## Finding the thickness of a film with (10-10) faces that gives MgO (P6_3/mmc) the wanted electron affinity

The target was an electron affinity of 1.944 eV for MgO (P6_3/mmc), with a tolerance of 0.005 eV, and the setting to find was the thickness of a film with (10-10) faces. All runs used rSCAN in VASP 6.6.1. The geometries came from an earlier relaxation with PBE. I was limited to runs at 9.1, 12.2, 15.2 and 18.3 Å, so no intermediate settings were tried.

The first run, at 12.2 Å, gave 1.988 eV. Too high, and one point was not enough to know the direction. A second run at 9.1 Å gave 2.037 eV. The result moved the wrong way, so the next setting was 18.3 Å, on the opposite side. It gave 1.942 eV. Since that was close enough to 1.944 eV, no further runs were needed.

Below is the full list of runs, in the same order as they were made.

```json
[
  {"thickness (Å)": 12.2, "electron affinity (eV)": 1.988},
  {"thickness (Å)": 9.1, "electron affinity (eV)": 2.037},
  {"thickness (Å)": 18.3, "electron affinity (eV)": 1.942}
]
```